At which pressure does the volume per atom of LaScAl2O6 (Imm2) come to 9.989 Å³, within 0.010 Å³? This was determined from PBEsol calculations performed in VASP 6.6.1. Runs are available at 0, 1.5, 3 and 4.5 GPa and at no other settings.

We began at 1.5 GPa, which yielded 10.134 Å³.

It is known that pressure lowers the volume per atom. With the current value too high, the search moved to 4.5 GPa, where the result was 9.992 Å³. With this value inside the tolerance, the search was concluded.